### Crystals that contain lithium screened for minimum direct gap

We calculate the minimum direct gap of 10 crystals that contain lithium one after the other with LDA in SIESTA 5.4.2, until a value lies within 0.100 eV of 3.711 eV. All calculations used structures relaxed beforehand with PBEsol. The mean atomic mass of each candidate, known beforehand, is listed here.

\begin{tabular}{lrr}
\hline
candidate & structure & mean atomic mass (u) \\
\hline
Li3Al2GaO6 & C2/m & 20.04 \\
LiGaW2O8 & P2/c & 47.69 \\
Li3AsO4 & Pmn2\_1 & 19.97 \\
LiNbO3 & C2/m & 29.57 \\
LiTiCrO4 & Imma & 24.40 \\
Li2NbBiO6 & R3 & 41.18 \\
Li2TaNbO6 & R-3 & 38.37 \\
LiNbO3 & R-3 & 29.57 \\
Li2TaNbO6 & Pmm2 & 38.37 \\
LiAgS2 & Pnnm & 44.73 \\
\hline
\end{tabular}

Earlier results for crystals that contain lithium show that those with a higher mean atomic mass mostly have a smaller minimum direct gap. This guides the choice of candidates.

First, Li2TaNbO6 (R-3) is calculated. Its minimum direct gap is 2.897 eV. Since the value is below the target, the next candidate has a lower mean atomic mass: LiNbO3 (C2/m) at 29.57 u, giving 3.660 eV. This crystal meets the target of 3.711 eV, and the search stops here.